# Search over pressure for a chosen minimum direct gap of CdPbS2 (P3m1)

The minimum direct gap of CdPbS2 (P3m1) depends on the pressure, and GLLB-SC runs in GPAW 26.7.0 are used to find where it reaches 2.99 eV, within 0.01 eV. A prior relaxation with PBE provided the crystal structures for these calculations. The set of permitted settings is limited to 0, 1.5, 3 and 4.5 GPa.

The first run, at 1.5 GPa, gives 3.07 eV. The value is above the target, and the direction is not yet known. A second run is made at 0 GPa, giving 3.11 eV. Drawing a straight line through the last two results puts the target near 4.5 GPa. The next run uses 4.5 GPa and gives 2.88 eV. The linear estimate from the last two runs is about 2.3 GPa. The run at 3 GPa, the closest available setting, gives 2.99 eV. This is within the tolerance of the target, and the search ends after four runs.